### Biaxial strain in the (100) plane as a handle on the in-plane stress of Si2GeSnO8 (Cmm2)

The goal is an in-plane stress of 5.27 GPa, within 1.00 GPa, for Si2GeSnO8 (Cmm2). The setting to adjust is the biaxial strain in the (100) plane, and each run uses PBEsol in VASP. The settings that can be run are -1.6, -0.8, +0.8 and +1.6 %, and nothing in between.

The search begins at +1.6 %, which gives 9.48 GPa. So far the result is too high, and it is known that more stretching needs more tensile stress. The search therefore continues with +0.8 % and obtains 4.94 GPa. The target of 5.27 GPa is now met within the tolerance, and the search is complete.